## Finding the strain along [001] under uniaxial stress that gives In7Pd3 (Im-3m) a chosen mean nearest-neighbour distance

For In7Pd3 (Im-3m), we look for the strain along [001] under uniaxial stress that gives a mean nearest-neighbour distance of 2.7706 Å, to within 0.0002 Å. Each run is a PBEsol calculation in VASP. Only the settings -1.2, 0, +1.2 and +2.4 % are open to calculation, and no values in between can be tried.

We begin at 0 % and obtain 2.7702 Å. So far the value is too low. Physics gives a clear hint here: stretching a crystal usually moves its atoms apart. Following that hint, we move to +1.2 % and obtain 2.7707 Å. The search is finished, since this value is close enough to 2.7706 Å. It took two runs.